For Lu (hcp), the pressure is changed until the volume per atom comes to 27.65 Å³, within 0.20 Å³. Method: PET-MAD-S 1.6. Program: UPET 0.3.1. Runs are available only at 0, 2, 4 and 8 GPa.

At 0 GPa, the first run gives 28.12 Å³. The value so far is too high. Since pressure lowers the volume per atom, the next setting is 2 GPa. It gives 26.90 Å³. Result: no setting found. The target, 27.65 Å³, sits between the values for the neighbouring settings 0 GPa and 2 GPa. 0 GPa is nearest with 28.12 Å³. A linear estimate places 27.65 Å³ at about 0.8 GPa.